### Adjustment of the change in volume per atom of HfSn3O8 (Pmmm) through the pressure

The question addressed here is which pressure yields a change in volume per atom of -0.6 % for HfSn3O8 (Pmmm), within 0.1 %. It is answered by PET-OMAD-S+D3(BJ) calculations in UPET. Runs are possible at 1.5, 3, 4.5 and 6 GPa only, and no other settings were considered.

The search is started at 6 GPa, which yields -2.4 %. With the first run placed at the extreme setting and its value too low, all remaining candidates lay on one side. Of these, 3 GPa was calculated next and yielded -1.3 %. Assuming a linear dependence between the last two points, the target would be reached at about 1.1 GPa. At 1.5 GPa, the nearest setting available, -0.6 % is obtained. This result meets the target within the tolerance. The search was accordingly concluded, three runs having been made in all.